Finding the biaxial strain in its plane that gives SnS2 (single layer) a chosen band gap

My aim was to find the biaxial strain in its plane for which the band gap of SnS2 (single layer) comes to 1.973 eV with an accuracy of 0.005 eV. I did this with r2SCAN in GPAW 26.7.0. The settings available to me were -2.4, -1.2, 0, +1.2 and +2.4 %, and no others.

My first run, at +2.4 %, gave 2.011 eV.

The starting setting was already at the limit of the range, and the value was too high, so only one direction was left to search. The run with +1.2 % gave 1.996 eV.

From a linear estimate based on the last two runs, the target should be at about -0.6 %. I ran the closest available setting, -1.2 %, and got 1.949 eV.

Using the last two runs for a linear estimate, I expected the target at roughly 0.0 %. At 0 %, the closest setting I had, the result was 1.976 eV.

So the answer is 0 %, where the value is 1.976 eV. This took four runs.